The biaxial strain in the (001) plane at which the density of Sn2SeS3 (P2_1/m) reaches 4.97 g/cm³, within 0.01 g/cm³, was determined from PET-OMat-S+D3(BJ) calculations performed with UPET. No runs are possible at settings other than -2.25, -1.5, -0.75 and 0 %.

The search was started at 0 %, where 4.84 g/cm³ was found.

The value obtained so far was too low. Since stretching a crystal usually lowers its density, the search moved to -0.75 %, which gave 4.88 g/cm³.

A linear estimate based on the last two results places the target near -2.44 %. The closest available setting is -2.25 %, at which 4.97 g/cm³ was obtained.

This is within the tolerance, and the search was therefore ended.

A complete list of the runs, given in the order of execution, is provided in the table below.

| strain (%) | density (g/cm³) |
|---|---|
| 0 | 4.84 |
| -0.75 | 4.88 |
| -2.25 | 4.97 |